At what pressure does SiGe (Cm) have a volume per atom of 21.351 Å³, within 0.020 Å³? This is determined by calculation, using MACE-MPA-0 in MACE 0.3.16. The settings that can be calculated are 0, 0.5, 1 and 1.5 GPa. Values in between cannot be run.

Starting at 0 GPa, the value obtained is 21.740 Å³.

The result stands too high, and pressure lowers the volume per atom. On that basis 0.5 GPa is chosen next and gives 21.604 Å³.

Drawing a straight line through the two most recent results puts the target near 1.43 GPa. At 1.5 GPa, the closest available setting, the result is 21.347 Å³.

The result is within tolerance of the target of 21.351 Å³, and the search closes here.